We search 15 crystals that contain zinc for a density of 5.3 g/cm³, within 0.2 g/cm³, with one r2SCAN calculation in the unnamed code per candidate.

The mean atomic mass of each candidate is already known:

```
candidate      structure  mean atomic mass (u)
ZnHgSnTe3           Imm2                   128
MgZn3Ag2            Cmcm                    73
LaZn3         Cu3Au type                    84
ZnNiSn8             C222                   107
Zn3Ge2As2O2       I4/mmm                    58
ZnSnSb2            I-42d                   107
Mg5ZnS6           P4/mmm                    32
TiZnCu2Se2S2        Aem2                    58
Zn3CdSO3              Pm                    49
ZnBeTe2           Pmc2_1                    82
ScZn2Ge2          I4/mmm                    64
Mg3ZnC4N8           R-3m                    19
ZnCd2Co6Si3         Cmmm                    61
ZnAu2Sn2Pb           R3m                   151
Zn2Ni5Cu          I4/mmm                    61
```

Earlier results for crystals that contain zinc show that those with a higher mean atomic mass mostly have a higher density, which guides the choice. We start with ZnSnSb2, whose density comes out as 5.6 g/cm³. This is too high, so a crystal with a lower mean atomic mass follows: LaZn3 (84 u), which gives 6.4 g/cm³. The result for LaZn3 moved away from the target, against the rule of thumb, so the mean atomic mass is not all that counts. The search continues. Since the result is too high, we turn to a lower mean atomic mass and take ScZn2Ge2 (64 u). It gives 6.1 g/cm³. Being too high, the result calls for a lower mean atomic mass. Zn3CdSO3, with 49 u, gives 5.4 g/cm³. This result is within tolerance of the target, so this is the crystal sought.